Using PBE in VASP, we calculate the lattice parameter c of TiSi2 (Fddd) at several settings of the share of Ti replaced by Hf, looking for the one that gives 8.615 Å within 0.004 Å. Runs are available at 0, 8.33, 12.5 and 25 % and at no other settings.

Our starting point is 25 %, which gives 8.659 Å.

The value from the first run, made at the end of the range, is too high. The remaining settings all lie on one side, so 8.33 % comes next. It yields 8.603 Å.

The straight line through our last two points crosses the target near 11.9 %. Running at 12.5 %, the closest setting, gives 8.614 Å.

We are now close enough to the target of 8.615 Å, and the search is complete after three runs.

The table below lists every run described above, in the order in which it was made.

| share replaced (%) | c (Å) |
|---|---|
| 25 | 8.659 |
| 8.33 | 8.603 |
| 12.5 | 8.614 |